Screening crystals of space group P-4m2 for a target value of the elastic constant C44

From 10 crystals of space group P-4m2, a crystal is to be identified whose elastic constant C44 is 48.31 GPa, within 4.00 GPa. The elastic constant C44 is obtained one candidate at a time from PET-OMAD-S calculations in UPET 0.3.1.

The table below lists the mean nearest-neighbour distance of each candidate, as obtained in earlier calculations.

```
candidate  mean nearest-neighbour distance (Å)
Ga4SbP2N                                  2.27
GaInSb2                                   2.71
Ge3Sn                                     2.52
ScAlN2                                    1.97
Al6BiSb5                                  2.67
VSi5C6                                    1.89
B2PN                                      1.73
Al2SbP                                    2.47
GaInAs2                                   2.51
GaInP2                                    2.42
```

The choice is guided by earlier results for crystals of space group P-4m2: where the mean nearest-neighbour distance is larger, the elastic constant C44 mostly takes a smaller value.

Starting with VSi5C6, the calculated elastic constant C44 is 127.72 GPa. The value is too high. Taking Ga4SbP2N next, whose mean nearest-neighbour distance is 2.27 Å and thus larger, gives 49.77 GPa. The result matches the target of 48.31 GPa within the tolerance, so this crystal is the one looked for, found after two runs.